We look for the volume per atom that brings the pressure of Mg (bcc) to 1.3 GPa, within 0.3 GPa, calculating each setting with BLYP in VASP 6.6.1. The settings available for the runs are 21.621, 22.561, 23.501, 24.441, 25.381 and 26.321 Å³, and no others.

First setting: 24.441 Å³. Result: −1.1 GPa. Because a smaller volume means a higher pressure and the current value is too low, the next setting to try is 23.501 Å³. This yields 0.0 GPa. From the last two runs, a linear estimate points to 22.39 Å³. Rounding to the nearest available setting, we run at 22.561 Å³ and obtain 1.3 GPa. The value lies within the tolerance of the target, so no further runs are needed.